Calculations with PET-MAD-S 1.6 in UPET 0.3.1 are used to find at which biaxial strain in the (10-10) plane the volume per atom of MgCdSe2 (R3m) comes to 27.27 Å³, within 0.03 Å³. The choice of setting is limited to -1, -0.5, 0, +0.5 and +1 %.

A first calculation at 0 % yields 27.53 Å³.

The value so far is too high. Since stretching a crystal usually gives it more volume, the next setting is −1 %. It gives 27.27 Å³.

This value is within the tolerance of the target. The search took two runs in total.